We search 9 crystals that contain titanium for a formation energy of −0.7754 eV/atom. The tolerance is 0.1000 eV/atom. Candidates are calculated one at a time with PBEsol in the unnamed plane-wave code.

Earlier calculations give the volume per atom of each candidate. The table lists these values.

\begin{tabular}{lrr}
\hline
candidate & structure & volume per atom (Å³) \\
\hline
HfTiGe & R3m & 19.2 \\
TiAlIr & I4mm & 14.7 \\
ZrTiO4 & Pmma & 12.7 \\
Ti3Al2RuN2 & P3m1 & 12.9 \\
Ti5Al4Cu & P4/mmm & 15.4 \\
HfTiV2O8 & C222 & 11.6 \\
TiV3O8 & Cmmm & 9.8 \\
Ti2Ga6C & Fm-3m & 14.9 \\
Ti3Al2Mo3C4 & P-3m1 & 12.1 \\
\hline
\end{tabular}

We know something from earlier results. In crystals that contain titanium, the formation energy is mostly higher when the volume per atom is larger. The search uses this. The search begins with Ti2Ga6C, which gives 0.2213 eV/atom. The result is too high. ZrTiO4 has a smaller volume per atom, namely 12.7 Å³. It comes out at −3.2796 eV/atom. Drawing a straight line through the last two results gives about 14.3 Å³ for the volume per atom. Of those left, TiAlIr (14.7 Å³) is nearest: −0.7262 eV/atom. The target was −0.7754 eV/atom. This crystal meets it, so the search stops here.